### Finding the thickness of a film with (11-20) faces that gives KBrO3 (R3m) a chosen minimum direct gap

Using the unnamed code with r2SCAN, we search for the thickness of a film with (11-20) faces at which KBrO3 (R3m) reaches a minimum direct gap of 4.78 eV, within 0.02 eV. Calculations are available only at the following settings: 8.9, 11.8, 14.8 and 17.8 Å.

The search begins at 11.8 Å, where the result is 4.58 eV. This is too low, and a single run does not show which way to go. So a second run is made at 8.9 Å. It gives 4.79 eV. With this, the target of 4.78 eV is met within the tolerance, and the search is complete.